This search looks for the biaxial strain in the (001) plane that gives Ga3AlN4 (P-43m) an electronic permittivity of 5.51, to within 0.01. Each run is a PBEsol calculation in VASP. Calculations are available only at -2, -1, 0, +1 and +2 %.

The search starts at -1 %. This gives 5.47. The result is too low. A second run at -2 % shows the direction. It gives 5.44. By a linear estimate, the target lies at about +0.3 %. The run is made at 0 %, the nearest possible setting. It yields 5.51. The result lies within the tolerance. No further runs were needed.